Goal: a mean nearest-neighbour distance of 2.447 Å (within 0.001 Å) for Si3Ge5Sn2 (C2), to be reached by adjusting the strain along [100] under uniaxial stress. All runs used PBEsol in GPAW. Only the settings -3, -2, -1 and 0 % were available for runs.

Run 1 was made at -3 % and gave 2.438 Å.

The value so far was too low. Since stretching a crystal usually moves its atoms apart, the next run used -2 %, on the side this pointed to, and gave 2.442 Å.

The last two results, joined by a straight line, put the target near -0.8 %. The next run was at -1 %, the closest available, and gave 2.447 Å.

The search ended here, since the result was inside the tolerance. Total: three runs.